The aim is to find, among 10 crystals of four elements, one with an effective electron mass of 0.28 mₑ ± 0.01 mₑ. Candidates are calculated one by one with PBE in SIESTA. All structures had first been relaxed using PBEsol.

Earlier calculations provide the minimum direct gap for all candidates. They are listed here.

| candidate | structure | minimum direct gap (eV) |
|---|---|---|
| Y2AlGaAs4 | Cm | 0.7 |
| Al3Ga2As4P | I-4m2 | 1.3 |
| ZrHfSi2O8 | Amm2 | 3.0 |
| AlGa2InO6 | Cm | 2.3 |
| Sc2ZrPbO6 | R32 | 2.3 |
| Y3Sc2InN6 | Pm | 0.5 |
| Zn2Al3GaO8 | R-3m | 3.8 |
| Ca4BiSbO | I4mm | 1.2 |
| Zn2In2CdO6 | R3m | 0.3 |
| SiGeSnN4 | Pm | 1.6 |

For crystals of four elements, a larger minimum direct gap mostly goes with a larger effective electron mass. The choice of candidate follows this. A first calculation on Sc2ZrPbO6 gives 0.76 mₑ. The result exceeds the target. We move to Y3Sc2InN6, with a smaller minimum direct gap of 0.5 eV, and get 0.25 mₑ. A linear estimate from the last two results gives a minimum direct gap of about 0.6 eV. The closest remaining candidate is Y2AlGaAs4 (0.7 eV), which gives 0.09 mₑ. This goes against the rule of thumb: Y2AlGaAs4 moved the value away from the target. So the minimum direct gap alone does not decide it. We continue. To bring the value up, a crystal with a larger minimum direct gap is chosen. This is SiGeSnN4 (1.6 eV), which gives 0.28 mₑ. That is within the tolerance, so this crystal is the one sought. The search took four runs.